Matching a target minimum direct gap within a set of crystals that contain arsenic

In this exercise, we search 17 crystals that contain arsenic for one with a minimum direct gap of 3.2 eV, to within 0.1 eV. Each candidate is calculated separately with B3LYP in PySCF. The atomic positions and cell shapes were relaxed with PBE first.

Each candidate comes with a known mean atomic mass, shown in this table.

```
candidate   structure  mean atomic mass (u)
Ga4As3P         P-43m                    67
AlIn3AsP3         R3m                    67
Al3InAs4        P-43m                    62
AlInSbAs         P3m1                    85
Al4As3P         P-43m                    45
Al2AsP           P3m1                    40
GaAlAs2         P-4m2                    62
BAs          wurtzite                    43
Al3AsP2          P3m1                    36
Al3As2P          Imm2                    44
AlIn3Sb3As        R3m                   101
HgSiAsN          P3m1                    79
Ca3SbAs          Pmm2                    63
B4As3N           Pmm2                    35
AlB2AsP2         P3m1                    31
BaPbAsI          Pmm2                   137
Al4AsP3          Amm2                    34
```

For crystals that contain arsenic, a higher mean atomic mass mostly goes with a smaller minimum direct gap, according to earlier results. This helps us decide which candidate to try. Starting with BAs, we get a minimum direct gap of 3.5 eV. We need a lower result, which points to a higher mean atomic mass. Al4As3P, with 45 u, gives 2.9 eV. That is too low, so the next candidate should have a lower mean atomic mass: Al3As2P, with 44 u. It gives 3.1 eV. That meets the target of 3.2 eV within the tolerance, so this is the crystal we wanted.